The aim was to identify, among 15 crystals of the NiAs type, a crystal whose density is 4.05 g/cm³ to within 0.30 g/cm³, with each candidate calculated in turn by SevenNet-l3i5 in SevenNet 0.13.0.

The previously known mean atomic masses of the candidates are collected in the following table.

| candidate | mean atomic mass (u) |
|---|---|
| NiCu | 61.1 |
| PdSe | 92.7 |
| PdTe | 117.0 |
| CrTe | 89.8 |
| CoAs | 66.9 |
| TaAs | 127.9 |
| ScN | 29.5 |
| CrAs | 63.5 |
| CuPt | 129.3 |
| GeSn | 95.7 |
| FeTe | 91.7 |
| CrN | 33.0 |
| RhBi | 155.9 |
| MnSe | 67.0 |
| SiGe | 50.4 |

For crystals of the NiAs type, earlier results indicate that the density is mostly higher where the mean atomic mass is higher. We use this to guide the choice.

1. We began with CrN, whose density comes out as 6.87 g/cm³.
2. As the result is too high, ScN was taken next because of its lower mean atomic mass, 29.5 u, and it gives 4.15 g/cm³.

This matches the target of 4.05 g/cm³ within the tolerance, so this crystal is the one in question.